The search covers 9 crystals that contain sulfur. The goal is a band gap within 0.040 eV of 2.173 eV, computed with LMBJ in VASP for one candidate after another. The calculations start from structures that had already been relaxed with HSE06. The candidates and their known mean atomic masses:

```json
[
  {"candidate": "SiS2", "structure": "I-42d", "mean atomic mass (u)": 30.7},
  {"candidate": "In2S3", "structure": "R-3c", "mean atomic mass (u)": 65.2},
  {"candidate": "In6TeSe2S12", "structure": "I4/m", "mean atomic mass (u)": 64.7},
  {"candidate": "In2TeS4", "structure": "I4/m", "mean atomic mass (u)": 69.4},
  {"candidate": "In6Te2SeS12", "structure": "I4/m", "mean atomic mass (u)": 67.0},
  {"candidate": "AlCuS2", "structure": "I-42d", "mean atomic mass (u)": 38.7},
  {"candidate": "AlAuS2", "structure": "P3m1", "mean atomic mass (u)": 72.0},
  {"candidate": "In2SeS4", "structure": "I4/m", "mean atomic mass (u)": 62.4},
  {"candidate": "CuCSN", "structure": "R3m", "mean atomic mass (u)": 30.4}
]
```

Earlier calculations on crystals that contain sulfur show mean atomic masses and band gaps mostly moving in opposite directions: a higher mean atomic mass tends to come with a smaller band gap. The search relies on this.

1. AlAuS2 is calculated first and gives 1.862 eV.
2. To raise the value, the next choice has a lower mean atomic mass: In6TeSe2S12, with 64.7 u, giving 2.172 eV.

This is the crystal the search was looking for. It took two runs.